### BP (zinc blende): ionisation energy controlled by thickness of a film with (110) faces

The question is which thickness of a film with (110) faces gives BP (zinc blende) an ionisation energy of 6.06 eV, allowing 0.01 eV. It is settled by HSE06 calculations in VASP 6.6.1. Structural relaxation preceded these calculations and was done with PBE. Of all possible settings, only 6.4, 8, 9.6 and 11.3 Å are covered by calculations.

The first run, at 11.3 Å, gives 6.03 eV.
Too low a value at the very first setting, which lies at one end of the range, leaves settings on one side only. Of these, 9.6 Å is tried next and gives 6.07 eV.
That result meets the target of 6.06 eV within the tolerance, so no further runs are needed.